# Locating a crystal of specified minimum direct gap among crystals with the half-Heusler structure

Among 13 crystals with the half-Heusler structure, one is sought whose minimum direct gap lies within 0.200 eV of 3.907 eV. The minimum direct gap is obtained candidate by candidate from LAK calculations in VASP 6.6.1.

The table below lists the formation energy for each candidate, taken from earlier calculations.

| candidate | formation energy (eV/atom) |
|---|---|
| TiPtSn | −0.881 |
| LiZnAs | −0.589 |
| LiMgN | −0.758 |
| TaRuSb | −0.482 |
| TiPtGe | −0.961 |
| CaHF | −2.502 |
| BaHF | −2.428 |
| HfNiSi | −0.726 |
| SrHF | −2.504 |
| TaRuBi | 0.013 |
| TaRuAs | −0.527 |
| HfNiSn | −0.539 |
| TaRuP | −0.594 |

For crystals with the half-Heusler structure, earlier calculations indicate that the minimum direct gap is mostly smaller where the formation energy is higher. The selection of candidates follows this trend.

1. The first calculation, for TaRuBi, yields 0.969 eV.
2. With the result below the target, TiPtGe follows, having a formation energy of −0.961 eV/atom, which is lower. Its result is 2.015 eV.
3. The value lies below the target, so BaHF, whose formation energy of −2.428 eV/atom is lower, is calculated next, giving 3.975 eV.

The result falls within the tolerance of the target, so this is the crystal being sought.